Our question concerns Ga2In2SbAs3 (R3m): which strain along [0001] under uniaxial stress yields a uniaxial stress of 1.20 GPa within 0.10 GPa? We proceed by running GFN1-xTB calculations in tblite 0.8.0. Since calculations could be done at -1.5, -0.75, +0.75 and +1.5 % only, the question must be answered among these values.

Starting at −1.5 %, we find −1.14 GPa. Because more stretching needs more tensile stress and the current value is too low, the search moves to −0.75 %. The result there is −0.58 GPa.

Fitting a straight line to the last two runs puts the target at about +1.63 %. We take +1.5 %, as close as we can get, and find 1.18 GPa. That is close enough to 1.20 GPa, and the search stops after three runs.

Here, in the order they were made, are all the runs discussed above.

<table>
<tr><th>strain (%)</th><th>uniaxial stress (GPa)</th></tr>
<tr><td>−1.5</td><td>−1.14</td></tr>
<tr><td>−0.75</td><td>−0.58</td></tr>
<tr><td>1.5</td><td>1.18</td></tr>
</table>